The aim here is to find the pressure at which Mg (hcp) attains a volume per atom of 19.8 Å³, to within 0.2 Å³. The answer comes from calculations with PBEsol, run in the unnamed plane-wave code. Within this study, a crystal can be computed at 0, 2, 4, 6 and 8 GPa only.

The first run, at 0 GPa, gives 22.5 Å³. It is well established that pressure lowers the volume per atom. As the current result was too high, the setting 4 GPa was the sensible next choice, and it returned 20.6 Å³. A linear estimate from the two most recent results points to roughly 5.7 GPa. The closest setting that can be used is 6 GPa, and it yields 19.8 Å³. The value is acceptably close to 19.8 Å³, and no further runs are required.